How the strain along [11-20] under uniaxial stress controls the band gap of GaSe (R3m)

In this exercise we ask at which strain along [11-20] under uniaxial stress the band gap of GaSe (R3m) reaches 0.34 eV, within 0.01 eV. We answer the question with rVV10 calculations in VASP. You are limited to the settings -0.8, 0, +0.8 and +1.6 %, and no runs can be made at values in between.

A first run at 0 % gives a value of 0.27 eV. Because the result is too low and a single run says nothing about the direction, we add a run at -0.8 %. The result is 0.34 eV. That is close enough to the target of 0.34 eV, and the search stops after two runs.